### Finding the share of Sr replaced by Ba that gives SrSnO3 (I4/mcm) a target band gap

This search looks for the share of Sr replaced by Ba that brings the band gap of SrSnO3 (I4/mcm) to 1.49 eV within 0.04 eV, using VASP with PBE. Calculations are possible at 0, 25, 75 and 100 %, and at no other settings.

Running at 75 % first, we obtain 0.98 eV. We are below the target, but one run does not give us a slope. At 25 %, the next run gives 1.37 eV. A linear estimate from the last two runs suggests 10 %. The nearest setting on offer is 0 %, and it gives 1.57 eV. Neither 0 % nor 25 % gives a result within the tolerance, although the target 1.49 eV lies between them and no setting sits in between. We report 0 % as the closest, with 1.57 eV. Drawing a straight line between the two results suggests the target would be reached near 10 %.